The search concerns LaH2 (fluorite): which biaxial strain in the (001) plane gives a minimum optical phonon frequency of 835.6 cm⁻¹, within 1.0 cm⁻¹? It is carried out with PBEsol in VASP. No settings other than -1, -0.5, 0, +0.5 and +1 % are available for runs.

A first run at -0.5 % gives 845.1 cm⁻¹. The result exceeds the target. To learn the direction, a second run is made at 0 %. It gives 840.2 cm⁻¹. The last two runs, joined by a straight line, point to about +0.47 %. At +0.5 %, the nearest available, 835.3 cm⁻¹ is obtained. The target of 835.6 cm⁻¹ is met within the tolerance. The search is complete after three runs.